This search goes through 13 crystals of two elements to find one whose maximum zone-centre phonon frequency without LO shift is 267.5 cm⁻¹, within 10.0 cm⁻¹. Candidates are run one at a time with LDA in SIESTA 5.4.2.

To guide the choice, here is the mean atomic mass of every candidate, known before the search.

```
candidate     structure  mean atomic mass (u)
MgO           rock salt                 20.15
NiO            P4_2/mmc                 37.35
Sb2Te3             R-3m                125.26
InCd3        Cu3Au type                113.01
HfCu          CsCl type                121.02
Cu3Pd        Cu3Au type                 74.26
Mg2Ni      antifluorite                 35.77
Al3Co        Cu3Au type                 34.97
SnBi          rock salt                163.84
NiSi2          fluorite                 38.29
NaCl          rock salt                 29.22
AuPt3        Cu3Au type                195.55
HgS            wurtzite                116.33
```

Among crystals of two elements, a higher mean atomic mass has mostly gone with a lower maximum zone-centre phonon frequency without LO shift in earlier results, and the search uses this to choose the next candidate.

1. The search begins with HfCu, whose maximum zone-centre phonon frequency without LO shift is 161.1 cm⁻¹.
2. Since the value is too low, we pick InCd3, whose mean atomic mass is lower at 113.01 u. The calculation gives 143.2 cm⁻¹.
3. The result for InCd3 moved away from the target, against the rule of thumb, so the mean atomic mass is not all that counts. The search goes on. Since the value is too low, we pick Cu3Pd, whose mean atomic mass is lower at 74.26 u. The calculation gives 268.7 cm⁻¹.

The result for Cu3Pd, 268.7 cm⁻¹, lies within the tolerance, so we stop here. It took three runs to reach 267.5 cm⁻¹.